# Selection of a crystal by minimum optical phonon frequency from crystals of space group P3m1

Which of 9 crystals of space group P3m1 has a minimum optical phonon frequency of 22.6 cm⁻¹, within 5.0 cm⁻¹? The minimum optical phonon frequency is calculated with PBEsol in GPAW 26.7.0, one candidate at a time.

Each candidate has a bulk modulus from earlier calculations. These are listed below.

| candidate | bulk modulus (GPa) |
|---|---|
| Hg4Se3S | 52.72 |
| Zn2HgTe2S | 50.87 |
| MoSi3C4 | 226.59 |
| Al3CuAg | 100.77 |
| ZrSiC2 | 164.90 |
| MnFeNi | 293.56 |
| Si3Ge3Sn2 | 67.46 |
| TaWC | 300.49 |
| Al3AsP2 | 81.68 |

Previous results on crystals of space group P3m1 indicate that the minimum optical phonon frequency is mostly higher when the bulk modulus is higher. This trend directs the search.

1. The calculation for Al3AsP2 comes first and yields 74.4 cm⁻¹.
2. This is too high, so the next candidate has a lower bulk modulus: Hg4Se3S, with 52.72 GPa. It gives 19.7 cm⁻¹.

This crystal is the one sought, and the search stops after two runs.